Using VASP 6.6.1 with PBE+D3(BJ), we search for the biaxial strain in the (0001) plane at which VSbSe4 (P-6m2) reaches a maximum atomic spin moment of 1.04 μB, within 0.01 μB. Calculations are available only at the following settings: -2, -1, 0, +1 and +2 %.

We start at −2 % and obtain 0.93 μB.

Since the first run already sat at one end of the range of settings and its value was too low, the remaining candidates all lie on one side of it. Of these, −1 % comes next, and it gives 0.95 μB.

We are closer now, though not yet there, so we go on in the same direction to 0 %. This gives 0.97 μB.

Since the last step helped but did not go far enough, the next run is at +1 %. It gives 1.00 μB.

A straight line through the last two runs reaches the target at about +2.3 %. The nearest available setting is +2 %, which gives 1.04 μB.

This is within the tolerance of the target, so the search ends here.